Exercise: which of 14 crystals of four elements has a maximum zone-centre phonon frequency without LO shift of 659 cm⁻¹, within 20 cm⁻¹? The maximum zone-centre phonon frequency without LO shift is calculated with r2SCAN in the unnamed plane-wave code, one candidate at a time. From earlier calculations, the candidates have the following values of mean nearest-neighbour distance.

<table>
<tr><th>candidate</th><th>structure</th><th>mean nearest-neighbour distance (Å)</th></tr>
<tr><td>ScTaPb2O6</td><td>Amm2</td><td>2.04</td></tr>
<tr><td>In5SbAs3P</td><td>R3m</td><td>2.64</td></tr>
<tr><td>ScGaIn2O6</td><td>R3</td><td>2.02</td></tr>
<tr><td>TaVMoP3</td><td>P3m1</td><td>2.43</td></tr>
<tr><td>Li6BrClO2</td><td>P4/mmm</td><td>2.10</td></tr>
<tr><td>Be2SiSnP4</td><td>I-4</td><td>2.23</td></tr>
<tr><td>Zn2CdHgTe4</td><td>R3m</td><td>2.71</td></tr>
<tr><td>Al2Ga2SbAs3</td><td>Amm2</td><td>2.48</td></tr>
<tr><td>Zn3CdSeS3</td><td>R3m</td><td>2.39</td></tr>
<tr><td>Hg4Te2SeS</td><td>P3m1</td><td>2.69</td></tr>
<tr><td>Al3Ga3AsP5</td><td>P3m1</td><td>2.38</td></tr>
<tr><td>Al2GaInSb4</td><td>P3m1</td><td>2.69</td></tr>
<tr><td>Al3GaIn2Sb6</td><td>P3m1</td><td>2.70</td></tr>
<tr><td>GaInAu2S4</td><td>I-4</td><td>2.37</td></tr>
</table>

Earlier results for crystals of four elements show mean nearest-neighbour distance and maximum zone-centre phonon frequency without LO shift mostly moving in opposite directions: a larger mean nearest-neighbour distance, a lower maximum zone-centre phonon frequency without LO shift. The next candidate is chosen accordingly.

The first candidate is Al3Ga3AsP5, with a maximum zone-centre phonon frequency without LO shift of 472 cm⁻¹. To bring the value up, we choose a smaller mean nearest-neighbour distance. Li6BrClO2 has 2.10 Å and gives 571 cm⁻¹. This is too low, so a crystal with a smaller mean nearest-neighbour distance comes next: ScGaIn2O6, with a mean nearest-neighbour distance of 2.02 Å. It gives 651 cm⁻¹. The search ends here: this crystal is the one sought, after three runs.